Which of 13 crystals of three elements reaches a band gap of 3.5 eV, within 0.2 eV? HSE06 calculations in VASP test one candidate at a time. Relaxation of the structures was done earlier with PBEsol, not with the method used here. The mean atomic mass of each candidate is already known:

```
candidate                 mean atomic mass (u)
YAlO3 (cubic perovskite)                    33
Al4GaAs5 (I-4)                              55
Cu3SbTe4 (Fmm2)                            103
ZnSiO3 (Cm)                                 28
BeTe4S (I-4)                                92
NaTaS3 (R3c)                                60
SrCaSn (Pnma)                               82
In3As2P (I-4m2)                             88
SrHfO3 (Pnma)                               63
Cd3SeS2 (P3m1)                              80
Ge3SnO8 (P2)                                39
LiSnBi (half-Heusler)                      112
Be4CdS5 (I-4m2)                             31
```

The choice is guided by earlier results for crystals of three elements: a higher mean atomic mass has mostly come with a smaller band gap. The search starts with Cu3SbTe4, which gives 0.0 eV. The result is too low. Next comes Al4GaAs5, whose mean atomic mass is lower (55 u). It gives 2.1 eV. To go up, the next choice is YAlO3, whose mean atomic mass of 33 u is lower. It gives 4.4 eV. A straight line through the last two results puts the target at a mean atomic mass of about 42 u. Of those left, Ge3SnO8 comes nearest (39 u) and gives 3.5 eV. This crystal fits the target, so the search stops here.